Target: a minimum direct gap of 4.467 eV (tolerance 0.300 eV) among 12 crystals that contain potassium. I run HSE06@PBE in GPAW on one candidate after another. The geometries come from an earlier relaxation with PBEsol.

Known mean atomic mass of each candidate:

| candidate | structure | mean atomic mass (u) |
|---|---|---|
| K2NaAlF6 | Fm-3m | 24.2 |
| K3SbO3 | I-43m | 41.0 |
| K2LaYTe4 | C2/m | 102.1 |
| K4BeSb2 | R-3m | 58.4 |
| KNaZrN2 | P-4m2 | 36.3 |
| CsKSiF6 | F-43m | 34.9 |
| KNa2AgO2 | I4mm | 37.5 |
| K2S2ClO4F | Pm | 26.1 |
| K2NbSbO6 | Pmm2 | 38.9 |
| K2LiBiCl6 | P4/mmm | 50.7 |
| K3GaO3 | C2/m | 33.6 |
| KSn2BiO6 | P4/mmm | 58.1 |

For crystals that contain potassium, earlier results suggest that the minimum direct gap is mostly smaller where the mean atomic mass is higher. I pick candidates on that basis. First candidate: K4BeSb2. Its minimum direct gap comes out as 1.683 eV. Too low, so next a crystal with a lower mean atomic mass: KNaZrN2, at 36.3 u. It gives 2.834 eV. That is below the target. I move to a lower mean atomic mass and take K2NaAlF6 (24.2 u), which gives 9.414 eV. The linear estimate from the last two results is a mean atomic mass of roughly 33.3 u. The closest remaining candidate is K3GaO3, at 33.6 u. Result: 4.440 eV. This crystal meets the target of 4.467 eV, and the search is over.